Finding the biaxial strain in the (11-20) plane at which Nb4CN3 (P-3m1) reached the volume per atom we wanted

The question was at which biaxial strain in the (11-20) plane the volume per atom of Nb4CN3 (P-3m1) would reach 10.309 Å³, within 0.020 Å³, and we answered it with PBEsol calculations in Quantum ESPRESSO. Only the settings -2.4, -1.6, -0.8 and 0 % are admissible for the calculations.

We opened with a run at 0 %. It returned 10.544 Å³. Since stretching a crystal usually gives it more volume, and our value was too high, we went to -0.8 % next. It came out at 10.429 Å³. The linear estimate from the last two runs put the target at about -1.63 %, so we went to -1.6 %, the nearest available setting. That gave 10.317 Å³. This result was close enough to the target of 10.309 Å³, and the search ended after three runs.

Here are all the runs we just went through, in the order we did them.

| strain (%) | volume per atom (Å³) |
|---|---|
| 0 | 10.544 |
| -0.8 | 10.429 |
| -1.6 | 10.317 |